The question considered here is the uniaxial strain along x at which TiAl (P4/mmm) attains a pressure of 0.6 GPa, with a tolerance of 0.2 GPa. Calculations with r2SCAN, carried out in the unnamed code, are used to answer it. Calculations are available only at -3, -2.5, -2, -1.5, -1 and -0.5 %.

The search begins at -1.5 %, where the result is 1.9 GPa. The value obtained so far is too high. Since stretching a crystal lowers the pressure in it, the next setting is -1 %, which gives 1.2 GPa. On a linear estimate from the last two points, the target would be met at about -0.57 %. A run at -0.5 %, the nearest setting available, gives 0.6 GPa. The result meets the target of 0.6 GPa within the tolerance, so the search stops after three runs.

A complete list of the runs, in the order in which they were made, is given in the table below.

| strain (%) | pressure (GPa) |
|---|---|
| -1.5 | 1.9 |
| -1 | 1.2 |
| -0.5 | 0.6 |